## Finding the biaxial strain in the (001) plane at which Cu2AgAu (Pmm2) reaches a target in-plane stress

The task is to bring the in-plane stress of Cu2AgAu (Pmm2) to -2.3 GPa, within 0.2 GPa, by changing the biaxial strain in the (001) plane. Each run is a PBEsol calculation in GPAW 26.7.0. The choice is limited to -1, -0.5, +0.5 and +1 %. A run at a setting in between is not possible.

Our first calculation is at -0.5 %. It yields -1.1 GPa.

From physics we know that more stretching needs more tensile stress. The current value is too high, so we move to -1 %. The result is -2.2 GPa.

This meets the target. The search is over after two runs.